Screening films that contain tellurium for a target electron affinity

Which of these 8 films that contain tellurium has an electron affinity of 5.07 eV, within 0.04 eV? The electron affinity is calculated with HSE06+D3(BJ) in VASP 6.6.1, one candidate at a time. For the structures, we relied on a prior relaxation with PBEsol. The band gap of every candidate is already known from earlier calculations:

| candidate | crystal structure | film | band gap (eV) |
|---|---|---|---|
| BiSbTe2S(010) | Cm | 8.4 Å | 0.99 |
| SrTe(110) | rock salt | 9.4 Å | 2.47 |
| CdHg2Te3(010) | Imm2 | 13.8 Å | 1.26 |
| LiInTe2(11-20) | P3m1 | 4.5 Å | 2.96 |
| Mg4TeSe3(010) | Cm | 8.6 Å | 3.55 |
| CdHgTeSe(11-20) | R3m | 6.7 Å | 1.69 |
| TeS2(10-11) | – | 10 Å, S at the surface | 0.75 |
| HgCdTe2(11-20) | P3m1 | 9.2 Å | 1.89 |

In earlier results for films that contain tellurium, the ones with a larger band gap have mostly had a smaller electron affinity. We use this to pick the next candidate.

1. We start with CdHgTeSe(11-20), which gives 4.04 eV.
2. Since that is too low, we pick BiSbTe2S(010), whose band gap is smaller at 0.99 eV. Its result is 4.00 eV.
3. That went the wrong way: BiSbTe2S(010) is further from the target, which shows that the band gap doesn't decide everything. We carry on. Since that is too low, we pick TeS2(10-11), whose band gap is smaller at 0.75 eV. Its result is 5.08 eV.

That matches the target of 5.07 eV, so the search ends here.